To find the biaxial strain in its plane giving Sb2S3 (single layer) an electron affinity of 4.31 eV (tolerance 0.01 eV), a series of PBEsol calculations was carried out in GPAW. Calculations are available only at 0, +0.75, +1.5 and +2.25 %.

A first run at 0 % yields 4.25 eV. A value below the target from the first run, taken at an end of the range, leaves only one direction open. Next in that direction is +1.5 %, with a result of 4.36 eV.

On a linear estimate from the two latest runs, the target lies near +0.82 %. The nearest setting is +0.75 %, giving 4.31 eV. This lies within the tolerance, so the search ends here.

Below is the full set of runs, listed in the order performed.

```
strain (%)  electron affinity (eV)
0                             4.25
1.5                           4.36
0.75                          4.31
```